The target is a minimum direct gap of 1.46 eV for AlGa3P4 (Pmm2), within 0.01 eV, and the setting to be found is the shear strain between [100] and [010]. All runs use PBEsol in VASP 6.6.1. Runs are possible at 0, +1.12, +2.25 and +3.38 % and at no other setting.

Starting at 0 %, the calculation gives 1.49 eV.

The starting setting sat at the edge of what is available, and the value it produced is too high. That leaves only settings on one side. Running +1.12 % next gives 1.46 eV. The value falls within the tolerance of the target, which completes the search in two runs.